Crystals that contain arsenic: finding a match for a target minimum direct gap

Goal: find, among 9 crystals that contain arsenic, a crystal with a minimum direct gap of 2.39 eV, within 0.08 eV. We run PBE0@PBE in GPAW on one candidate at a time. The structures themselves were relaxed beforehand with PBEsol. For guidance, this is the known mean atomic mass of each candidate:

| candidate | structure | mean atomic mass (u) |
|---|---|---|
| Al4As3P | Pmm2 | 45 |
| GaIn2BAs4 | I-4 | 76 |
| MgAs2O6 | P-42_1m | 30 |
| AlGa4InAs6 | Cm | 73 |
| Ca3AsF3 | Pm-3m | 36 |
| Ga5As3P2 | Cm | 64 |
| BaPb2As2O8 | P1 | 64 |
| Ga5SbAs2P2 | Cm | 68 |
| Ca3AsN | Pnma | 42 |

Looking at earlier results for crystals that contain arsenic, we see that a higher mean atomic mass usually comes with a smaller minimum direct gap. That tells us where to look.

We start with Ca3AsF3, and its minimum direct gap comes out at 3.98 eV.

The value being too high, the search turns to Ga5As3P2, which has a higher mean atomic mass (64 u). Its calculated value is 2.44 eV.

That matches the target of 2.39 eV within the tolerance, so this crystal is the one we wanted.